### Search over pressure for a specified lattice parameter b of TaNbV2Si4 (Pmmm)

The aim is to establish, by PBEsol calculations in GPAW 26.7.0, the pressure at which the lattice parameter b of TaNbV2Si4 (Pmmm) equals 4.39 Å to within 0.01 Å. The settings that can be calculated are 0, 4, 8 and 16 GPa. Values in between cannot be run.

The first run, at 0 GPa, gives 4.44 Å. The result stands too high, and pressure usually shortens the lattice parameters. On that basis 8 GPa is chosen next and gives 4.35 Å. A straight line through the last two runs suggests 4.4 GPa. The nearest setting that can be used is 4 GPa, giving 4.39 Å. That lies within tolerance, and no further runs are needed.